The degree of spin polarisation near the Fermi level of crystals that contain gold and the search for a set value

The search covers 9 crystals that contain gold. Target: a degree of spin polarisation near the Fermi level of 68 %, within 3 %. Each run is one PBEsol calculation in Quantum ESPRESSO for one candidate. The crystal structures were relaxed beforehand with PBE.

We already have the mean atomic mass for all candidates. They are listed here.

```
candidate	mean atomic mass (u)
MnAuSi (half-Heusler)	93.33
Fe2Co2Au3 (I4mm)	117.21
Ni5Au3 (I4/mmm)	110.55
VAu4 (I4/m)	167.76
CdNiAu3Se4 (P-43m)	119.77
MnAuSn (half-Heusler)	123.54
MnAu4 (I4/m)	168.56
CrAu4 (I4/m)	167.98
MnAuSb (half-Heusler)	124.56
```

Earlier results for crystals that contain gold give a useful rule. A higher mean atomic mass mostly comes with a lower degree of spin polarisation near the Fermi level. So the mean atomic mass guides the choice.

For MnAu4, the first candidate, the degree of spin polarisation near the Fermi level is 8 %.

Below the target. Next candidate: Fe2Co2Au3, with a lower mean atomic mass of 117.21 u. Result: 69 %.

So this is the crystal we were looking for.